The volume per atom of In2SbP (Cm) should come to 23.082 Å³, within 0.020 Å³. The biaxial strain in the (001) plane that achieves this is sought with LDA in VASP. Runs are possible only at -1.5, -1, -0.5 and 0 %.

At −1 %, the first result is 22.863 Å³. So far the result is too low, and stretching a crystal usually gives it more volume. That points to −0.5 %, which gives 22.963 Å³. From the last two runs, a linear estimate gives roughly +0.09 %. 0 % is the nearest setting on offer, and it yields 23.072 Å³. That is within the tolerance of the target, so the search ends.